### Finding the biaxial strain in the (100) plane that gives AlB2N3 (I-4m2) a chosen volume per atom

We want the volume per atom of AlB2N3 (I-4m2) at 7.44 Å³, within 0.01 Å³. Calculations with PET-OMat-S in UPET tell us which biaxial strain in the (100) plane achieves this. We treat the settings as a discrete list: -1, -0.5, 0, +0.5 and +1 %. A run at any value outside this list is not possible.

We begin at 0 %, which gives 7.38 Å³. So far the result is too low. We know that stretching a crystal usually gives it more volume. This points us to +0.5 %, and the run there gives 7.44 Å³. We are now within the tolerance, so no further run is needed. The search takes two runs in total.